This section locates the pressure at which the calculated mean nearest-neighbour distance of ZrHfO4 (R-3m) equals 2.1823 Å, within 0.0010 Å. All runs use PET-OMat-S in UPET 0.3.1. Runs can be carried out only at 0, 2, 4, 6 and 8 GPa, with no intermediate settings.

A first calculation at 0 GPa returns 2.1987 Å. The value obtained so far is too high. It is known that pressure usually brings the atoms closer together, so the search moves to 4 GPa and obtains 2.1870 Å. Drawing a straight line through the last two results points to about 5.6 GPa. The run at 6 GPa, closest to this, gives 2.1816 Å. The run at 6 GPa gives 2.1816 Å, which meets the target of 2.1823 Å after three runs.